Which of 12 crystals of space group Pm-3m that contain sulfur has an entropy at 298 K of 43.91 J/(K·mol of atoms), within 0.60 J/(K·mol of atoms)? The entropy at 298 K is calculated with PBEsol in VASP, one candidate at a time. Each candidate's mean nearest-neighbour distance, as found in earlier calculations, appears in the table below.

| candidate | mean nearest-neighbour distance (Å) |
|---|---|
| Ca3MgS4 | 2.772 |
| Sr3CaS4 | 2.951 |
| Sr4SeS3 | 3.018 |
| Li8TeS3 | 2.515 |
| SrCa3S4 | 2.868 |
| Sr4TeS3 | 3.083 |
| La3YS4 | 2.864 |
| K8SeS3 | 3.200 |
| Ba4TeS3 | 3.256 |
| Ca4TeS3 | 2.917 |
| La4Te3S | 3.135 |
| Y4Se3S | 2.818 |

For crystals of space group Pm-3m that contain sulfur, earlier results link a larger mean nearest-neighbour distance to a higher entropy at 298 K in most cases. The choice of the next candidate follows this trend. The first candidate is SrCa3S4, with an entropy at 298 K of 29.79 J/(K·mol of atoms). The value is too low. With a larger mean nearest-neighbour distance of 3.200 Å, K8SeS3 is next and gives 40.69 J/(K·mol of atoms). Since the value lies below the target, Ba4TeS3 is chosen next for its larger mean nearest-neighbour distance of 3.256 Å. It yields 43.54 J/(K·mol of atoms). Its result meets the target of 43.91 J/(K·mol of atoms) within the tolerance, and the search among the crystals ends.